Which strain along [010] under uniaxial stress gives AlGa2InS6 (Cm) a mean nearest-neighbour distance of 2.3152 Å, within 0.0004 Å? Runs with PBEsol in VASP settle it. Runs can be done only at -1.5, -0.75, 0, +0.75 and +1.5 %.

A first calculation at 0 % yields 2.3175 Å. So far the result is too high, and stretching a crystal usually moves its atoms apart. The search therefore moves to -0.75 % and obtains 2.3152 Å. That meets the target 2.3152 Å within the tolerance. Search complete after two runs.